The task is to pick out, from 10 crystals that contain tin, a crystal whose Young's modulus is 178 GPa within 4 GPa. Candidates are run one after another with SevenNet-0 in SevenNet 0.13.0.

Previously calculated formation energy per candidate:

| candidate | formation energy (eV/atom) |
|---|---|
| PdRuSn8 (I-4c2) | -0.1997 |
| Hf2SiSnO8 (I-4m2) | -2.7832 |
| Ba2TaSnO6 (P4/mmm) | -2.5936 |
| TaSn2BiO6 (R-3) | -1.7412 |
| LaCeCu2Sn2 (P-6m2) | -0.5495 |
| NiCu5Sn2 (Pmm2) | -0.0348 |
| Ca2TaSnO6 (P4/mmm) | -2.4527 |
| La4InSi4Sn (P4/m) | -0.7300 |
| Sr2TaSnO6 (P4/mmm) | -2.5712 |
| CdSnO3 (R-3) | -1.4733 |

Past results for crystals that contain tin: where the formation energy is higher, the Young's modulus is mostly lower. Choosing candidates on that basis.

Started with NiCu5Sn2. Its Young's modulus comes out at 65 GPa. Since the last result is too low, tried Sr2TaSnO6 (a lower formation energy, -2.5712 eV/atom) and got 180 GPa. This is the crystal sought (target 178 GPa). Search stopped after two runs.